### Tuning the effective hole mass of LiScAg2Cl6 (Fm-3m) by pressure

The task in this entry is to find the pressure at which the effective hole mass of LiScAg2Cl6 (Fm-3m) comes to 1.168 mₑ, with a tolerance of 0.010 mₑ. I use AM05 in VASP 6.6.1. Before these calculations I relaxed the crystal structures with a different method, r2SCAN. For this question I am restricted to runs at 0, 1.5, 3, 4.5 and 6 GPa.

I start at 0 GPa and obtain 1.379 mₑ.
The first run used a setting at one end of the available range, and its result was too high. Only the settings on one side of it are left, so I run 1.5 GPa next. It gives 1.307 mₑ.
A linear estimate from the last two runs puts the target near 4.4 GPa. I run at 4.5 GPa, the closest available setting, and get 1.206 mₑ.
Drawing a straight line through the two latest results, I expect the target at roughly 5.6 GPa. The nearest setting I can use is 6 GPa. It gives 1.169 mₑ.
This result lies close enough to 1.168 mₑ, and the search ends after four runs.

Below, in order of execution, are all the runs covered in this entry.

| pressure (GPa) | hole mass (mₑ) |
|---|---|
| 0 | 1.379 |
| 1.5 | 1.307 |
| 4.5 | 1.206 |
| 6 | 1.169 |